The question considered here is at which biaxial strain in the (0001) plane the effective electron mass of Sc4GeTe7 (P-3m1) reaches 0.631 mₑ, to within 0.005 mₑ. It is answered by calculations with PBE in VASP. These calculations start from structures that had been relaxed with rev-vdW-DF2. The available settings are restricted to -0.8, 0, +0.8 and +1.6 %, and no intermediate values can be computed.

The first run, at 0 %, gives 0.599 mₑ.
The result lies below the target. To establish which way to move, a second run is made at +0.8 %, yielding 0.629 mₑ.
The target is reached at +0.8 %, with 0.629 mₑ. A total of two runs was needed.